### Setting the band gap of Ga2SeS (P6_3mc) through the biaxial strain in the (0001) plane

The band gap of Ga2SeS (P6_3mc) is to be brought to 1.662 eV, within 0.007 eV. The required biaxial strain in the (0001) plane is found by runs with r2SCAN+D3(BJ), done in VASP 6.6.1. Only the settings -1.5, -1, -0.5 and 0 % are available for runs.

A first run at -0.5 % gives 1.710 eV. Too high a value is obtained. One run does not show the direction. A second run is therefore made at -1.5 %, with 1.801 eV. From a linear estimate, the target is expected near +0.03 %. So 0 % is used, as the closest setting. The result is 1.666 eV. The tolerance is met, so no further runs are needed.

The following table shows all runs described so far. Earlier runs are placed first.

```
strain (%)  band gap (eV)
-0.5                1.710
-1.5                1.801
0                   1.666
```